Worked exercise: screening crystals that contain sodium for a given minimum direct gap

Using PBE+D3(BJ) in CP2K 2026.2, we calculated the minimum direct gap of one candidate at a time, looking among 10 crystals that contain sodium for a value of 2.9 eV within 0.2 eV. All crystal structures had been relaxed beforehand with PBEsol.

The known mean atomic mass of each candidate is given below.

| candidate | structure | mean atomic mass (u) |
|---|---|---|
| NaBr2Cl | P4/mmm | 54.56 |
| Ba3Na3BiP2 | P-6 | 83.54 |
| NaLaS2 | R-3m | 56.51 |
| NaF | rock salt | 20.99 |
| NaS | P-62m | 27.52 |
| Na5BrCl4 | R-3m | 33.67 |
| NaZnSiHO4 | P2_12_12_1 | 22.68 |
| BaNaBi | P-62m | 123.10 |
| NaLiB2F8 | Amm2 | 16.96 |
| NaCu7O4 | C2/m | 44.32 |

Earlier data on crystals that contain sodium showed a higher mean atomic mass mostly paired with a smaller minimum direct gap. The next candidate was chosen with this in mind.

A first run was made for BaNaBi, giving 0.4 eV. The last value fell short of the target, so NaLaS2, with its lower mean atomic mass of 56.51 u, was calculated next, giving 2.9 eV. The result was within the tolerance of the target, which identified this crystal as the one sought.